# Finding a crystal with a given ionisation energy among films with (11-20) faces

Task: among 10 films with (11-20) faces, find one with an ionisation energy of 4.67 eV, within 0.10 eV. Each candidate is calculated in turn with PBE in Quantum ESPRESSO.

The band gap of every candidate is known from earlier calculations. Here they are.

<table>
<tr><th>candidate</th><th>crystal structure</th><th>film</th><th>band gap (eV)</th></tr>
<tr><td>AlN(11-20)</td><td>wurtzite</td><td>9.4 Å</td><td>2.94</td></tr>
<tr><td>AlGaIn2Sb4(11-20)</td><td>R3m</td><td>11.4 Å</td><td>0.56</td></tr>
<tr><td>Zn4TeSe2S(11-20)</td><td>P3m1</td><td>6.1 Å</td><td>2.10</td></tr>
<tr><td>Na3Li3Bi2(11-20)</td><td>P-6m2</td><td>10.4 Å</td><td>0.38</td></tr>
<tr><td>AlGa2P3(11-20)</td><td>P3m1</td><td>3.9 Å</td><td>2.02</td></tr>
<tr><td>Y2Al2SeO5(11-20)</td><td>–</td><td>11 Å, Se at the surface</td><td>2.75</td></tr>
<tr><td>Li2TaSbO6(11-20)</td><td>R-3</td><td>10.4 Å</td><td>2.30</td></tr>
<tr><td>Al2CS(11-20)</td><td>P3m1</td><td>5.2 Å</td><td>0.82</td></tr>
<tr><td>ScInCdO4(11-20)</td><td>R3m</td><td>8.7 Å</td><td>1.43</td></tr>
<tr><td>Ge3Sn(11-20)</td><td>R3m</td><td>6.4 Å, H-capped</td><td>0.90</td></tr>
</table>

Earlier results for films with (11-20) faces show that a larger band gap mostly goes with a higher ionisation energy. We use this to choose. The calculation for Li2TaSbO6(11-20) comes first. It gives an ionisation energy of 7.10 eV. That is too high. So a crystal with a smaller band gap is next: Na3Li3Bi2(11-20), with 0.38 eV. It gives 3.52 eV. Linear estimate for the band gap: about 1.00 eV. Nearest remaining candidate: Ge3Sn(11-20), with 0.90 eV. Result: 4.67 eV. This crystal matches the target. The search ends.